## Which of the crystals of space group R3m that contain antimony has the wanted net spin moment per atom

Which of 14 crystals of space group R3m that contain antimony has a net spin moment per atom of 1.245 μB, to within 0.040 μB? The net spin moment per atom is calculated with PBEsol in VASP, one candidate at a time.

From earlier calculations, the candidates have the following values of mean nearest-neighbour distance.

| candidate | mean nearest-neighbour distance (Å) |
|---|---|
| Mn2CoNiSb2 | 2.486 |
| Co2Cu3AgSb2 | 2.478 |
| Pt2Re2SnSb | 2.616 |
| Fe2Pt2SnSb | 2.617 |
| Mn2NiPdSb2 | 2.534 |
| ScFeSb2O6 | 1.977 |
| Co2Pt2SnSb | 2.585 |
| TiCrNi2Sb2 | 2.508 |
| Cr2Pt2SnSb | 2.637 |
| Mn2CdNiSb2 | 2.568 |
| Mn2CdPdSb2 | 2.667 |
| TiCrCo2Sb2 | 2.477 |
| Mn2Pt2SnSb | 2.639 |
| MnSbO3 | 1.969 |

Among crystals of space group R3m that contain antimony, a larger mean nearest-neighbour distance has mostly gone with a larger net spin moment per atom in earlier results. The search uses this as a guide, within crystals of space group R3m that contain antimony.

The first candidate is TiCrCo2Sb2, with a net spin moment per atom of 0.333 μB.

Below the target, so the search moves to a larger mean nearest-neighbour distance. Mn2CdPdSb2, with 2.667 Å, gives 1.515 μB.

A straight line through the two latest results meets the target at a mean nearest-neighbour distance of about 2.624 Å. Fe2Pt2SnSb (2.617 Å) is the nearest still untried, and it gives 1.123 μB.

A straight line through the last two results puts the target at a mean nearest-neighbour distance of about 2.633 Å. Of those left, Cr2Pt2SnSb comes nearest (2.637 Å) and gives 0.953 μB.

This breaks the rule of thumb, as Cr2Pt2SnSb lies further from the target. Mean nearest-neighbour distance is not everything, so the search carries on. Since the value is too low, Mn2Pt2SnSb is chosen for its larger mean nearest-neighbour distance of 2.639 Å. Its result is 1.219 μB.

The crystal matches the target of 1.245 μB, so no further crystals need checking.